Setting the density of YSc2Ga3N6 (C2) by adjusting the biaxial strain in the (010) plane

The aim is to find the biaxial strain in the (010) plane giving YSc2Ga3N6 (C2) a density of 5.796 g/cm³, accurate to 0.006 g/cm³. Each run is a PET-OMat-S+D3(BJ) calculation in UPET. Any answer must be taken from the settings that can actually be run, which are 0, +0.5, +1 and +1.5 %.

At 0 %, the first value obtained is 5.927 g/cm³.

The current value is too high. It is known that stretching a crystal usually lowers its density, so +0.5 % is the sensible next step. The run at +0.5 % gives 5.885 g/cm³.

A linear estimate from the last two runs gives about +1.56 %. The nearest setting we can use is +1.5 %, and it yields 5.799 g/cm³.

That is within the tolerance, and the search is complete.